Using PBEsol in VASP, we calculate the formation energy of 15 crystals of four elements in sequence until one reaches -1.941 eV/atom within 0.100 eV/atom. The candidates and their volume per atom, as obtained in earlier calculations, are:

```
candidate,structure,volume per atom (Å³)
NiPtIr2Si4,Pm,13.81
ZrHfPb2O6,P4/mmm,14.04
Zn6Te2Se3S,P1,21.31
Al2Ga2SbAs3,Pmm2,24.25
WMoTeO9,P3m1,13.62
LaSc2AlO6,P-3m1,12.96
AlB3Sb2As2,Pm,18.30
Na6AsPO8,P23,13.48
CsCdAs3O6,R3,19.89
PdPt3Ir2Si3,Amm2,14.18
ScVSiGe,Pmc2_1,15.55
RbCd2AsSe,I-4m2,33.16
MnFe2Pd5Pt4,Pmmm,14.21
YNbPb2O6,Fm-3m,14.43
NiAgPBr,R3m,17.75
```

Prior data on crystals of four elements link a larger volume per atom with a higher formation energy in most cases. This relation directs the search.

The first candidate is Zn6Te2Se3S, with a formation energy of -0.433 eV/atom. This is too high, so a crystal with a smaller volume per atom follows: Na6AsPO8, with 13.48 Å³. It gives -1.952 eV/atom. With the target of -1.941 eV/atom met, this crystal is the one sought, found after two runs.